Finding the strain along [1-100] under uniaxial stress that gives SnC (P6_3mc) the density we want

Here we're looking for the strain along [1-100] under uniaxial stress that gives SnC (P6_3mc) a density of 6.84 g/cm³, within 0.01 g/cm³. The calculations are done with PBEsol in VASP. The runs are limited to -2.4, -1.6, -0.8 and 0 %, with nothing in between.

Starting at -1.6 %, we get 6.88 g/cm³.

So far the result is too high. The physics helps here: stretching a crystal usually lowers its density. Following that, we pick 0 %, which comes out at 6.82 g/cm³.

A straight line through the last two runs hits the target at about -0.53 %. The nearest setting we can use is -0.8 %, which gives 6.85 g/cm³.

So we're within the tolerance, and that ends the search.